## A screen of crystals of space group R-3 that contain oxygen by entropy at 298 K

The goal was to find, among 10 crystals of space group R-3 that contain oxygen, a crystal with an entropy at 298 K of 26.25 J/(K·mol of atoms), give or take 0.30 J/(K·mol of atoms). Candidates were calculated one by one with PBEsol in Quantum ESPRESSO.

The mean atomic mass was already known for every candidate, as the table below lists.

```
candidate	mean atomic mass (u)
CaZnC2O6	23
CaMgC2O6	18
MgSiO3	20
CdTiO3	42
LiNbO3	30
ZrCdO3	50
La2O3	65
MgCdC2O6	26
ZnSiO3	28
CaCdC2O6	27
```

The choice of candidates drew on a pattern seen earlier in crystals of space group R-3 that contain oxygen: where the mean atomic mass was higher, the entropy at 298 K was mostly higher as well.

First came CaCdC2O6, and its entropy at 298 K turned out to be 19.02 J/(K·mol of atoms).

Too low, and the search moved to a higher mean atomic mass, choosing CdTiO3 (42 u), which gave 20.69 J/(K·mol of atoms).

That was too low, so the next candidate had a higher mean atomic mass: La2O3, with 65 u. It gave 26.17 J/(K·mol of atoms).

This was the crystal in question, since its value lay within the tolerance of the target.